The aim of this numerical experiment is to find, among 13 films that contain magnesium, one whose work function is 3.72 eV within 0.04 eV. The work function is calculated with PBE in VASP 6.6.1, one candidate at a time. For each candidate, the mean nearest-neighbour distance is already known from previous calculations, as the table shows.

| candidate | crystal structure | film | mean nearest-neighbour distance (Å) |
|---|---|---|---|
| LiMg2Ag(110) | Heusler | 11.8 Å | 2.8515 |
| MgNi2Sn(110) | Heusler | 4.4 Å | 2.5729 |
| Mg2Sb3(11-20) | P-3m1 | 4.8 Å | 2.8481 |
| Mg2Ag5(001) | C2/m | 19.8 Å | 2.8752 |
| Mg2Zn(10-10) | P-62m | 4.6 Å | 2.8125 |
| MgSiP2(10-10) | R-3m | 7.1 Å | 2.3849 |
| Mg3Mn3Ir2(0001) | – | 8 Å, Mg at the surface | 2.4642 |
| MgNiBi(110) | half-Heusler | 8.9 Å | 2.6253 |
| Li2Mg2Sc(110) | – | 9 Å, Sc at the surface | 2.9534 |
| Li3Mg2(100) | C2/m | 21.6 Å | 2.9207 |
| MgAlAg2(110) | Heusler | 9.2 Å | 2.8078 |
| MgZr2TiBi2(100) | Immm | 6.3 Å | 2.9275 |
| CaMg2Sn2S5(100) | I4/mmm | 6.0 Å | 2.6435 |

In earlier results for films that contain magnesium, those with a larger mean nearest-neighbour distance have mostly shown a smaller work function, and the selection of candidates relies on this. We begin with Mg3Mn3Ir2(0001), and the calculation gives 4.15 eV. Since the result lies above the target, we turn to a crystal with a larger mean nearest-neighbour distance, namely CaMg2Sn2S5(100) at 2.6435 Å. It gives 3.98 eV. The straight line through the last two results hits the target near 2.9177 Å in mean nearest-neighbour distance. Of the crystals left, Li3Mg2(100) is nearest, with 2.9207 Å. It comes out at 3.59 eV. From the last two results on a straight line, the target lies at about 2.8283 Å in mean nearest-neighbour distance. The run on Mg2Zn(10-10) (2.8125 Å) gives 3.72 eV. The crystal therefore matches the target within the tolerance and is the one the search was looking for.